Which of 12 crystals of three elements has a Young's modulus of 53 GPa, within 10 GPa? To answer this, the Young's modulus is computed with SevenNet-l3i5, using SevenNet, for one candidate at a time. For each candidate, the mean nearest-neighbour distance has already been calculated. These values are given in the table that follows.

\begin{tabular}{lrr}
\hline
candidate & structure & mean nearest-neighbour distance (Å) \\
\hline
BaMgGe & half-Heusler & 3.18 \\
ReW3O12 & P4/mmm & 1.92 \\
LuGa3O6 & R3 & 1.97 \\
V4SeS7 & R3m & 2.32 \\
AlGa2As3 & I-4m2 & 2.49 \\
GaInSb2 & R3m & 2.75 \\
MoTeO6 & P4mm & 1.88 \\
HfMoN & P3m1 & 2.15 \\
Ta5WN6 & P-31m & 2.23 \\
Y6Al2C & Fm-3m & 2.62 \\
Mg2Pt3O8 & R-3m & 2.06 \\
ZrVN2 & P-3m1 & 2.18 \\
\hline
\end{tabular}

The choice is guided by earlier results for crystals of three elements, in which a larger mean nearest-neighbour distance was mostly accompanied by a lower Young's modulus.

For the first candidate, Mg2Pt3O8, the calculated Young's modulus is 86 GPa. The value exceeds the target. The next choice is HfMoN, which has a larger mean nearest-neighbour distance of 2.15 Å, and the calculation gives 212 GPa. Contrary to the rule of thumb, HfMoN gives a value further from the target. This shows that the mean nearest-neighbour distance does not decide the outcome alone, and the search goes on. Since the result is above the target, a crystal with a larger mean nearest-neighbour distance is chosen next. This is Y6Al2C, whose mean nearest-neighbour distance is 2.62 Å, and its result is 49 GPa. This crystal meets the target of 53 GPa within the tolerance, and the search ends after three runs.